**Determination of the thickness of a hydrogen-capped film with (110) faces at which Si (diamond) attains a target ionisation energy**

The question addressed was at which thickness of a hydrogen-capped film with (110) faces the ionisation energy of Si (diamond) attains 4.722 eV, within 0.010 eV. It was answered by PBE calculations performed with VASP 6.6.1. For this search, computations are limited to the settings 5.8, 9.7, 13.6 and 17.4 Å.

The starting point was 17.4 Å, for which 4.653 eV was found. A value below the target was obtained in the first run, which used a setting at one end of the range. The search is therefore continued on the one remaining side, with 9.7 Å. The result is 4.728 eV. This lies within the tolerance, and the search is ended.